# Search for a target estimated Vickers hardness among crystals of space group P-43m

Among 13 crystals of space group P-43m, one with an estimated Vickers hardness of 6.6 GPa, to within 1.0 GPa, is sought. Each candidate is calculated in turn with PET-OMAD-S in UPET.

The table lists the bulk modulus of each candidate from earlier calculations.

```
candidate	bulk modulus (GPa)
In4P3N	76.54
Ga3BP4	96.22
GaIn3N4	140.83
B4PN3	280.03
Ge7C	81.61
Si3C5	232.42
Ge5C3	132.23
Si3Ge5	71.78
GaIn3As4	55.68
Al3GaSb4	47.13
SiGe3C4	186.69
In4As3N	66.94
AlB3As4	107.93
```

Earlier results for crystals of space group P-43m show that those with a higher bulk modulus mostly have a higher estimated Vickers hardness. This trend guided the choice of candidates.

First, In4P3N is calculated: 5.4 GPa. Too low, so the search moves to a higher bulk modulus. Ga3BP4, with 96.22 GPa, gives 8.0 GPa. Linear estimation places the target at a bulk modulus near 85.62 GPa. Among the candidates left, Ge7C lies nearest, at 81.61 GPa, and its result is 6.5 GPa. This crystal satisfies the target, and no further candidates are needed.